Which of 10 crystals of two elements has a mean nearest-neighbour distance of 1.914 Å, within 0.040 Å? The mean nearest-neighbour distance is calculated for one candidate at a time, with r2SCAN in GPAW 26.7.0.

Known values of the mean atomic mass for the candidates are given in the following table.

| candidate | structure | mean atomic mass (u) |
|---|---|---|
| CsI3 | Pnma | 128.40 |
| Hg2Pt | antifluorite | 198.75 |
| GeC7 | Cm | 19.59 |
| PdPb2 | I4/mcm | 173.61 |
| SiC | P6_3mc | 20.05 |
| Ta2O5 | I4/mmm | 63.13 |
| Na2Se | Pn-3m | 41.65 |
| TiMo | CsCl type | 71.91 |
| SiGe5 | I-4m2 | 65.21 |
| CuMo | P4/nmm | 79.75 |

A trend known from earlier results for crystals of two elements was used: a higher mean atomic mass mostly goes with a larger mean nearest-neighbour distance.

The first candidate is TiMo, and its mean nearest-neighbour distance comes out as 2.734 Å.

The last value lies above the target. Moving to a lower mean atomic mass, GeC7 (19.59 u) is calculated, and 1.600 Å is obtained.

A straight line through the last two results puts the target at a mean atomic mass of about 34.08 u. Of the remaining candidates, Na2Se comes closest with 41.65 u, and it gives 2.707 Å.

The straight line through the two latest results indicates a mean atomic mass of about 25.85 u. Among those left, SiC, at 20.05 u, is nearest. It yields 1.888 Å.

The target of 1.914 Å is matched within the tolerance by this crystal, and the search was closed after four runs.